In this section I look among 11 films with (010) faces for one whose ionisation energy is 8.44 eV, to within 0.10 eV. Each candidate was calculated in turn with HSE06, using VASP 6.6.1. Before these calculations, I relaxed the structures with a different method, LDA.

From earlier calculations, the band gap of each candidate is already known. I list these values in the following table.

| candidate | crystal structure | film | band gap (eV) |
|---|---|---|---|
| Bi3SbTe5Se(010) | Cm | 8.6 Å | 0.780 |
| KNO3(010) | Pnma | 5.3 Å | 5.518 |
| BiSeI(010) | Pnma | 4.2 Å | 2.625 |
| NbAlO4(010) | Cmmm | 9.7 Å | 2.894 |
| SiSe2O6(010) | P2_1/c | 6.5 Å | 3.799 |
| Os2P2NCl(010) | Pc | 5.6 Å | 0.757 |
| Ge5Te4S(010) | Cm | 4.1 Å | 0.902 |
| ScInCu2O4(010) | C2/m | 6.4 Å | 2.097 |
| AlIn2As2P(010) | Cm | 4.1 Å | 2.413 |
| TiO2(010) | Pnma | 9.2 Å | 4.648 |
| In3As2P(010) | Imm2 | 19.0 Å | 1.398 |

In earlier results for films with (010) faces, the band gap and the ionisation energy have mostly risen together, a larger band gap going with a higher ionisation energy. I follow this trend in picking the next candidate.

A first calculation, for Bi3SbTe5Se(010), gives 4.94 eV. The result is below the target. Moving to a larger band gap, I took TiO2(010), at 4.648 eV, which gives 8.38 eV. With this, I have found the crystal sought. The search took two runs.